The aim was a maximum zone-centre phonon frequency without LO shift of 718.5 cm⁻¹ for InAlN2 (P3m1), within 1.0 cm⁻¹, by adjusting the strain along [0001] under uniaxial stress. All runs were PBEsol calculations in VASP. We can run at -4.5, -3, -1.5 and 0 %, but not at anything in between or beyond those.

A first calculation at 0 % came out at 706.7 cm⁻¹. The opening run took the setting at one limit of the range and fell short. Every remaining candidate therefore lay on one side, and -3 % came next, giving 727.6 cm⁻¹.

A linear estimate from the last two points puts the target at roughly -1.7 %, so the next run was at -1.5 %, the closest available setting, giving 718.6 cm⁻¹. That falls within the tolerance, so no further runs were needed.